**Steering K2CuSb (Cmcm) towards a target density through the biaxial strain in the (001) plane**

Calculations with PET-OMAD-S, run in UPET, are used to find the biaxial strain in the (001) plane that brings the density of K2CuSb (Cmcm) to 3.41 g/cm³, allowing 0.01 g/cm³ either way. The calculations can only be run at a fixed set of settings, however: -2, -1, 0, +1 and +2 %.

A first calculation at 0 % comes out at 3.49 g/cm³. At this point the value is too high. It is well established that stretching a crystal usually lowers its density, so +2 % is the sensible next step. It gives 3.41 g/cm³. With 3.41 g/cm³ at +2 %, the target is met, after two runs in all.